# NbVZnCdO7 (P1): finding the biaxial strain in the (001) plane for a given minimum direct gap

Which biaxial strain in the (001) plane gives NbVZnCdO7 (P1) a minimum direct gap of 5.118 eV, within 0.006 eV? Runs with PBEsol0 in the unnamed plane-wave code settle this. The geometries used here come from relaxations with PBE. The runs are restricted to -3, -2, -1 and 0 %, and no other settings are available.

We start at 0 % and obtain 5.085 eV. Since the first run was already at an end of the range and came out too low, all remaining settings lie on one side. -2 % is next and gives 5.159 eV. A straight line through the two latest results meets the target near -0.9 %, so the next run is at -1 %: 5.121 eV. This is within the tolerance of the target, so the search ends here.